Finding the biaxial strain in the (001) plane that gives CoGe2 (rutile) the wanted density

Using GPAW with r2SCAN, I searched for the biaxial strain in the (001) plane at which the density of CoGe2 (rutile) comes to 6.718 g/cm³, within 0.009 g/cm³. The settings we could run are 0, +1, +2 and +3 %. Nothing in between was computed.

At 0 % the result is 6.845 g/cm³. Stretching a crystal usually lowers its density. Given that the value is too high, +1 % is the sensible next setting, and it gives 6.784 g/cm³.

A straight line through the last two runs reaches the target at about +2.1 %. The nearest available setting is +2 %, which gives 6.720 g/cm³. Good enough. The search ends here, after three runs in total.